Calculations with UPET at the PET-OMat-S+D3(BJ) level are used to find the share of P replaced by Sb at which Ga5AsP4 (I-4) has a shear modulus of 35.0 GPa ± 0.9 GPa. Runs exist for 0, 25, 50, 75 and 100 % only. Other settings are not covered.

Run 1: 100 %, result 31.0 GPa.

75 % is run second. The first run used an extreme setting and gave too low a value, which leaves only settings on one side. The value for 75 % is 34.8 GPa.

This is within the tolerance, and the search ends.